Which share of S replaced by Se gives AlGaS3 (Cm) a formation energy of -0.618 eV/atom, within 0.010 eV/atom? Runs with PBEsol in Quantum ESPRESSO settle this. The available settings are 0, 33.3, 50, 83.3 and 100 %. Runs cannot be performed anywhere else.

At 0 % the result is -0.842 eV/atom. Since the first run was already at an end of the range and came out too low, all remaining settings lie on one side. 33.3 % is next and gives -0.766 eV/atom. Linearly, the target would lie at about 98 %. The closest setting available is 100 %. It gives -0.614 eV/atom. That lies within the tolerance, and the search is complete after three runs.